In2AsP (P-4m2): solving for the biaxial strain in the (110) plane at a wanted mean nearest-neighbour distance

The aim is the biaxial strain in the (110) plane at which In2AsP (P-4m2) has a mean nearest-neighbour distance of 2.6075 Å (tolerance 0.0010 Å). Runs were done with PBE in VASP 6.6.1. The setting can only take the values -1, 0, +1 and +2 %.

The initial calculation at 0 % gives 2.6156 Å. The last value is too high, and stretching a crystal usually moves its atoms apart. The next setting is therefore -1 %, with a result of 2.6079 Å. That is within the tolerance of the target, so the search stops here after two runs.